Question: which of the 14 crystals that contain carbon reaches a bulk modulus of 150.32 GPa, within 7.00 GPa? It is answered by calculating one candidate at a time with PET-MAD-S 1.6 in UPET. For each candidate, earlier calculations provide the formation energy:

```
candidate      structure  formation energy (eV/atom)
Zr2Nb2CN3           R-3m                      -1.377
Si3Ge3Sn2C2          R3m                       0.463
SrTa2NbC6             Cm                      -0.036
Si7C5                 Cm                       0.315
Ta5NbC6             Pmmm                      -0.729
TiNbSiC              R3m                      -0.697
Ta3NbC4           I4/mmm                      -0.728
Zr3Hf3C4N2          P321                      -1.248
ZrC          zinc blende                      -0.435
Ti2Nb2CN3           Cmmm                      -1.422
V4SiC3          P6_3/mmc                      -0.614
Ta2CS           P6_3/mmc                      -0.889
Ge4Pb7C3             R3m                       0.883
TaSiC2              R-3m                       0.147
```

Guide for the choice: in earlier results for crystals that contain carbon, the bulk modulus is mostly lower where the formation energy is higher.

Starting with Si3Ge3Sn2C2, the result is 86.02 GPa. Since the value is too low, the search moves to a lower formation energy. The choice is ZrC (-0.435 eV/atom), which gives 151.61 GPa. Match found. The search is complete after two runs.